# Matching a target band gap within a set of crystals that contain lanthanum

This page tracks a search through 13 crystals that contain lanthanum for a band gap of 1.55 eV within 0.20 eV, with each candidate calculated separately in VASP at the r2SCAN level.

Below is the formation energy of every candidate as obtained in earlier calculations.

| candidate | structure | formation energy (eV/atom) |
|---|---|---|
| La2Bi | I4/mmm | −0.9184 |
| LiLaRu2O6 | P4/mmm | −1.8531 |
| La2Sc2Ga2InN7 | Imm2 | −0.9566 |
| NaLaHf2O6 | Amm2 | −3.6002 |
| La2Se2S | P-6m2 | −2.0900 |
| La3Mg | Cu3Au type | −0.0447 |
| La2Ni2Sn | P4/mbm | −0.5301 |
| LaAlO3 | R-3c | −3.6876 |
| La2MgGeO6 | R-3 | −3.1815 |
| LaAl2FeO6 | P4/mmm | −2.7319 |
| La2AlGaO6 | R-3 | −3.3473 |
| LaAl2As2 | P-3m1 | −0.6546 |
| La2HfN2O2 | P-6m2 | −2.4871 |

Since earlier results for crystals that contain lanthanum show that those with a higher formation energy mostly have a smaller band gap, we let the formation energy guide which candidate comes next. The search begins with La2Ni2Sn, at 0.00 eV. Below target. A candidate with a lower formation energy is taken: LiLaRu2O6, formation energy = −1.8531 eV/atom, giving 0.00 eV. Because the result is too low, we choose La2HfN2O2 next, whose formation energy of −2.4871 eV/atom is lower. Its value is 1.79 eV. A linear estimate based on the last two results points to a formation energy of about −2.4021 eV/atom. Among the candidates still open, La2Se2S (−2.0900 eV/atom) is nearest, giving 1.54 eV. This is the crystal we were looking for, so the search ends here, after four runs.